The task is to find, among 16 crystals that contain tellurium, a crystal with a minimum direct gap of 2.6 eV. The tolerance is 0.1 eV. The calculations use G0W0@LDA in ABINIT 10.8.3, one candidate at a time. Before these calculations, the structures were relaxed with another method. That method was PBEsol. We know the mean atomic mass of each candidate in advance. The table shows these values.

| candidate | structure | mean atomic mass (u) |
|---|---|---|
| Cs2HgTe | Heusler | 148.50 |
| HgTe | P3_121 | 164.09 |
| Zn2TeSe | P3m1 | 84.33 |
| K3TeF | Pm-3m | 52.78 |
| PbTe | rock salt | 167.40 |
| Zn3Te2Se | P3m1 | 88.39 |
| TiPbTeO2 | P4mm | 82.93 |
| Na2Te | antifluorite | 57.86 |
| Pb2TeS | R-3m | 143.51 |
| MgTe | P6_422 | 75.95 |
| ZnCdTe2 | P3m1 | 108.25 |
| CsAuTe | Pmma | 152.49 |
| MgCd2Te2Se | P3m1 | 97.22 |
| K2Te | antifluorite | 68.60 |
| ZnTe | P6_422 | 96.49 |
| Sr3TeO2 | P-3m1 | 70.41 |

Within crystals that contain tellurium, crystals with a higher mean atomic mass mostly show a smaller minimum direct gap. This comes from earlier results. It guides which candidate we try.

Zn2TeSe is the first candidate. It gives a minimum direct gap of 1.2 eV.

The value is too low. We therefore choose a crystal with a lower mean atomic mass. That crystal is K3TeF, with 52.78 u. It gives 4.0 eV.

The last two results define a straight line. That line reaches the target at a mean atomic mass of about 68.56 u. Of the candidates left, K2Te is nearest (68.60 u). It yields 3.7 eV.

This result is too high. A crystal with a higher mean atomic mass is tried next. That is TiPbTeO2, with a mean atomic mass of 82.93 u. It gives 1.4 eV.

A linear estimate suggests a mean atomic mass of about 75.45 u. No remaining candidate is closer to this than MgTe, at 75.95 u. The calculation gives 2.7 eV.

This is within the tolerance of the target. This crystal is the one we were looking for.